### Search over share of Ga replaced by B for a prescribed linear thermal expansion coefficient at 300 K of GaAs (zinc blende)

At which share of Ga replaced by B does the linear thermal expansion coefficient at 300 K of GaAs (zinc blende) come to 5.03 ×10⁻⁶/K within 0.10 ×10⁻⁶/K? This was determined from a series of PBEsol calculations performed with VASP 6.6.1. Runs are available at 0, 25, 50, 75 and 100 % and at no other settings.

A calculation at 25 % gives a value of 6.17 ×10⁻⁶/K.

Since the first value is above the target and its dependence on the setting is not yet known, a second run at 75 % was made. The result is 4.99 ×10⁻⁶/K. This meets the target within the tolerance, and the search is therefore complete.